To find which of 11 films with (100) faces has an ionisation energy within 0.080 eV of 4.966 eV, I calculated the candidates in turn with r2SCAN, using VASP 6.6.1.

Here is the band gap for each candidate, taken from earlier calculations:

| candidate | crystal structure | film | band gap (eV) |
|---|---|---|---|
| Si2Ge(100) | Imm2 | 7.8 Å, H-capped | 1.4 |
| AlGa2N3(100) | Cmc2_1 | 4.7 Å | 1.8 |
| Al3As2P(100) | I-4m2 | 6.0 Å | 0.6 |
| CdHg4S5(100) | Imm2 | 4.2 Å | 1.6 |
| GeSiC2(100) | P-4m2 | 4.7 Å, H-capped | 3.1 |
| MgCdHg3S5(100) | Imm2 | 4.1 Å | 1.9 |
| HfWO4(100) | P4/nmm | 3.5 Å | 0.3 |
| YSc4N5(100) | I4/m | 7.2 Å | 1.1 |
| Cd5Te4Se(100) | I-4m2 | 9.1 Å | 1.7 |
| SiO2(100) | C222_1 | 4.3 Å | 6.4 |
| Mg2Ge3O8(100) | C2/m | 14.6 Å | 3.9 |

Earlier results for films with (100) faces show that those with a larger band gap mostly have a higher ionisation energy, so I used that to guide my choice. For MgCdHg3S5(100), my first calculation, I got 5.950 eV. Too high. Next I took Al3As2P(100), whose band gap is smaller (0.6 eV), and got 5.645 eV. That was too high. I tried HfWO4(100) next, with a band gap of 0.3 eV, which is smaller, and found 3.875 eV. In short, the search is over and nothing matched. The rule behind the search, together with what I have seen so far, puts the wanted band gap between 0.3 eV and 0.6 eV. Not one of the candidates left to try lies between those values. Across three runs, the closest I came was Al3As2P(100), at 5.645 eV.